Finding the shear strain between [001] and [010] that gives BaTiO3 (Amm2) a chosen band gap

For BaTiO3 (Amm2), we look for the shear strain between [001] and [010] that gives a band gap of 2.859 eV (within 0.020 eV). Calculations with TASK in VASP will tell us. Keep in mind where the structures come from. They were relaxed earlier with HSE06. The answer must come from the settings we can actually run. Those are 0, +1.8, +3.6 and +5.4 %, and only those.

Our starting point is +1.8 %. There the value is 3.106 eV.
The value is above the target. With a single point we cannot yet see the direction. We try 0 %. The result is 3.205 eV.
A linear estimate from the last two runs puts the target near +6.3 %. We take the closest setting we have, +5.4 %. The result is 2.847 eV.
This is close enough to the target of 2.859 eV. We stop here.